This search asks which biaxial strain in its plane gives In4Se3S (single layer) a minimum direct gap of 1.68 eV, with a tolerance of 0.02 eV. The answer comes from a series of calculations with SCAN in GPAW 26.7.0. It is important to know that the atomic positions and cell shapes came from an earlier relaxation with r2SCAN. Only 0, +0.8, +1.6 and +2.4 % are available as settings for the runs, and any answer must be chosen from among them.

We begin with a first run at 0 %, which gives 1.95 eV. Since the first run sat at the edge of the available settings and its value was too high, all remaining candidates lie on one side. Of these, +1.6 % comes next, and it gives 1.67 eV. That result is close enough to the target, 1.68 eV, and the search ends after two runs.